**Screening crystals that contain indium for a target band gap**

This page tracks a search through 13 crystals that contain indium for a band gap of 0.332 eV within 0.070 eV, with each candidate calculated separately in GPAW 26.7.0 at the RPBE+D3 level.

We already have the mean atomic mass for all candidates, and it is listed here.

```
candidate          mean atomic mass (u)
GaInSb2 (P3m1)                      107
InSe (P-6m2)                         97
GaInO3 (R32)                         47
AlInO3 (R3c)                         38
GaInTe2 (P6_3mc)                    110
GaInS2 (P6_3mc)                      62
GaInP2 (P-4m2)                       62
Li2LaIn (Heusler)                    67
AlGaInP3 (Cm)                        51
In2SeS (P-3m1)                       85
InP (R-3m)                           73
InTe (R3m)                          121
NaSrIn3P4 (P-43m)                    64
```

The choice is guided by a pattern seen in earlier results for crystals that contain indium: a higher mean atomic mass mostly comes with a smaller band gap.

For GaInTe2, the first candidate, the calculation yields 0.184 eV.

Below target. The next choice is GaInSb2, with a lower mean atomic mass of 107 u. Its result is 0.000 eV.

Contrary to the rule of thumb, GaInSb2 takes us further from the target, which shows that the mean atomic mass alone does not decide the outcome. We carry on from here. Because the result is too low, we choose InSe next, whose mean atomic mass of 97 u is lower. Its value is 0.301 eV.

This crystal therefore fulfils the search, which ends after three runs.